At what biaxial strain in the (100) plane does SiGeN2O (P2_1) reach a band gap of 3.880 eV, within 0.030 eV? To find out, I run calculations with PBE in Quantum ESPRESSO. The calculations can be set up at -3, -1.5, 0, +1.5 and +3 %, and at no other settings.

At 0 % the result is 3.659 eV. That is lower than wanted. A second run at +1.5 %, to find the direction, gives 3.433 eV.

From the last two runs, a linear estimate gives -1.5 %. The closest setting available is -1.5 %, and it gives 3.803 eV. The value changed the right way but not enough, so I go on to -3 %, which gives 3.867 eV. The result is within the tolerance, so no further runs are needed. The search took four runs in total.